**Picking a crystal by its density of states at the Fermi level: a look at crystals of space group R3m that contain sulfur**

Here the goal is a density of states at the Fermi level of 0.907 states/eV per atom, to within 0.030 states/eV per atom, and the candidates are 8 crystals of space group R3m that contain sulfur. Using PBE+D3(BJ) in VASP, we calculate them one at a time. To guide the search, the mean atomic mass of each candidate is listed below:

| candidate | mean atomic mass (u) |
|---|---|
| NbSeS | 68.0 |
| In2Te2S | 103.4 |
| NbS2 | 52.3 |
| ReSeS | 99.1 |
| ScSbTe2S | 90.8 |
| GaTlTeS | 108.4 |
| Ga2Te2S | 85.3 |
| TaS2 | 81.7 |

Among crystals of space group R3m that contain sulfur, a higher mean atomic mass has mostly gone together with a lower density of states at the Fermi level in earlier results. That helps decide which candidate to try.

1. Our first calculation, for ReSeS, gives 0.705 states/eV per atom.
2. That is too low, so the next pick has a lower mean atomic mass: Ga2Te2S, at 85.3 u. It gives 0.386 states/eV per atom.
3. Contrary to the rule of thumb, Ga2Te2S takes us further from the target. The mean atomic mass is clearly not the whole story, but the search continues. Since the value falls short, we look for a lower mean atomic mass and choose NbS2, with 52.3 u. Its result is 0.896 states/eV per atom.

That settles it: this crystal is the one we were after.